### Tuning the Fermi velocity of Fe2CoPd (P4/mmm) by biaxial strain in the (001) plane

The aim was to find the biaxial strain in the (001) plane at which Fe2CoPd (P4/mmm) has a Fermi velocity of 3.34 ×10⁵ m/s, to within 0.01 ×10⁵ m/s, using PBEsol calculations in GPAW 26.7.0. The available runs are restricted to -1.5, -1, -0.5 and 0 %, and intermediate settings were not computed.

A first calculation at 0 % yields 3.38 ×10⁵ m/s. With the first run at an extreme setting giving too high a value, there was only one way to go, and −1 % was run next, giving 3.28 ×10⁵ m/s.

A linear estimate from the last two runs points to about −0.40 %. We used −0.5 %, as near to this as possible, and found 3.34 ×10⁵ m/s. That is close enough to the target, 3.34 ×10⁵ m/s, and the search stops here after three runs.